The task is to find, among 10 crystals that contain vanadium, a crystal with a maximum zone-centre phonon frequency without LO shift of 258.67 cm⁻¹, within 20.00 cm⁻¹. The maximum zone-centre phonon frequency without LO shift is computed for one candidate after another, using PET-OMat-S in UPET.

For each candidate, the mean nearest-neighbour distance is known from earlier work. We list them here.

\begin{tabular}{lrr}
\hline
candidate & structure & mean nearest-neighbour distance (Å) \\
\hline
V2CN & P-6m2 & 1.98 \\
Hf3VB4 & Pm & 2.12 \\
VCo2Si & Heusler & 2.46 \\
Ba2VSnO6 & P4/mmm & 2.19 \\
TiVC2 & P4/mmm & 2.12 \\
NbVO5 & Cc & 1.81 \\
V3Pd3Pt2Ge2 & P3m1 & 2.51 \\
Rb3VSe4 & I-42m & 2.72 \\
HfV7N8 & P2/m & 2.04 \\
VIrSi & half-Heusler & 2.49 \\
\hline
\end{tabular}

We can use a trend found in earlier results for crystals that contain vanadium. In these crystals, the maximum zone-centre phonon frequency without LO shift is mostly lower where the mean nearest-neighbour distance is larger. That guides our choice. First we take V2CN. Its maximum zone-centre phonon frequency without LO shift is 693.85 cm⁻¹. The result exceeds the target. The next candidate should have a larger mean nearest-neighbour distance. We take V3Pd3Pt2Ge2, whose mean nearest-neighbour distance is 2.51 Å, and obtain 270.24 cm⁻¹. This lies within the tolerance. The search therefore stops at this crystal.